Searching crystals of space group Pm that contain germanium for a target mean nearest-neighbour distance

Here the aim was a mean nearest-neighbour distance of 2.45 Å, within 0.02 Å, among 8 crystals of space group Pm that contain germanium. Each candidate was calculated in turn at the MACE-MPA-0 level in MACE 0.3.16.

For every candidate, the mean atomic mass is available beforehand, as listed below.

| candidate | mean atomic mass (u) |
|---|---|
| Ge4Bi3SbTe10 | 128.62 |
| Co8Si3Ge | 52.36 |
| CoPtSiGe | 88.68 |
| SiGe5Sb8 | 97.52 |
| TiNi2PdGe4 | 70.27 |
| CoPdSiGe | 66.52 |
| Ni3Ru5Si2Ge2 | 73.57 |
| CoNiSiGe | 54.59 |

Among crystals of space group Pm that contain germanium, a higher mean atomic mass has mostly gone with a larger mean nearest-neighbour distance in earlier results. The search was guided by this relation.

The first candidate, CoPdSiGe, gives a mean nearest-neighbour distance of 2.36 Å.

Being too low, the value calls for a higher mean atomic mass. For Ni3Ru5Si2Ge2, with 73.57 u, the result is 2.43 Å.

The search among crystals stopped here, with the sought crystal identified after two runs.